Target: a Debye temperature of 410.11 K, within 10.00 K, among 12 crystals that contain germanium. Candidates are calculated sequentially with PET-OMat-S in UPET.

The table below gives the known mean atomic mass of every candidate.

| candidate | mean atomic mass (u) |
|---|---|
| HfMn3Fe3Ge6 (P2) | 72.8 |
| Zr2Ti2Si5Ge3 (C2) | 53.0 |
| NiPdGe2 (P2_1/m) | 77.6 |
| LiFe3Co3SiGe3 (R3m) | 54.3 |
| Pt6SiGe3 (C2/m) | 141.6 |
| CaY2Ge2 (P4/mbm) | 72.6 |
| Co6Ni2SiGe3 (P3m1) | 59.7 |
| Sc2Au2GeSn (P-4m2) | 112.5 |
| NiPtGe (Pmn2_1) | 108.8 |
| Si4GeSn (Imm2) | 50.6 |
| Li2ZnGe (F-43m) | 38.0 |
| CuAgHgGeS4 (Ama2) | 71.6 |

The choice of candidate is guided by earlier results for crystals that contain germanium: in these, the mean atomic mass and Debye temperature mostly move in opposite directions, so a higher mean atomic mass points to a lower Debye temperature.

1. First, NiPdGe2 is calculated, giving 309.80 K.
2. As the value falls short of the target, a crystal with a lower mean atomic mass is chosen next. This is Si4GeSn, at 50.6 u, and the result is 406.87 K.

As this falls within the tolerance, the search ends with this crystal after two runs.